Finding the share of Cu replaced by Ag that gives AlCu (P-1) a chosen lattice parameter b

The question here is which share of Cu replaced by Ag gives AlCu (P-1) a lattice parameter b of 6.3853 Å, to within 0.0040 Å. Calculations with SevenNet-0, run in SevenNet 0.13.0, are used to answer it. Within this protocol, a run can be made at each of 0, 6.67, 10 and 20 %, and at no setting outside this list.

Starting at 10 %, the result is 6.3960 Å. A second run at 6.67 % is needed, as the value is too high and one point alone cannot show which way to go. It yields 6.3846 Å. The result lies close enough to the target of 6.3853 Å, and the search stops after two runs. For reference, interpolating between the runs gives about 6.87 % as the setting for exactly 6.3853 Å.